This section searches 14 crystals of space group Cc for a band gap of 3.7 eV ± 0.2 eV. Calculations use HSEsol in VASP, one candidate at a time. Input structures: relaxed with PBEsol.

Each candidate is listed with its known mean atomic mass.

```
candidate	mean atomic mass (u)
BiSbSe3	113.53
GaSbSe3	85.68
InSbSe3	94.70
ScSbSe3	80.73
LaYBe2O5	36.20
Al2AsP	39.96
AlGa3Sb4	90.40
Nb4AsP3	67.43
Li2MnO2F	19.97
YSbSe3	89.52
Mg2SiGeO6	24.53
In2Ag2GeS6	64.58
GaIn2As3	87.35
TiSiN2O	23.99
```

For crystals of space group Cc, earlier results indicate that the band gap is mostly smaller where the mean atomic mass is higher. Candidates are selected accordingly.

For GaIn2As3, the first candidate, the calculation gives 0.6 eV. The result falls short of the target. The next choice, Al2AsP, has a lower mean atomic mass of 39.96 u and gives 2.1 eV. The value is too low. TiSiN2O, whose mean atomic mass is lower at 23.99 u, is calculated next and gives 3.7 eV. This is the crystal being searched for, and the search ends.